For ZnHgSeS (P3m1), the aim was to find the pressure at which the volume per atom came to 24.772 Å³, to within 0.030 Å³. This was done by calculations with PBE, using VASP 6.6.1. No settings other than 0, 0.5, 1 and 1.5 GPa could be used for the runs.

The search began at 0 GPa, where the value came out at 25.248 Å³.

The current result was too high. As pressure lowers the volume per atom, the setting was moved to 0.5 GPa, where the value came out at 25.011 Å³.

A straight line through the two most recent runs met the target at roughly 1.00 GPa. Since 1 GPa was the nearest available setting, it was taken next. It gave 24.788 Å³.

This lay within the tolerance of the target, and the search ended there after three runs.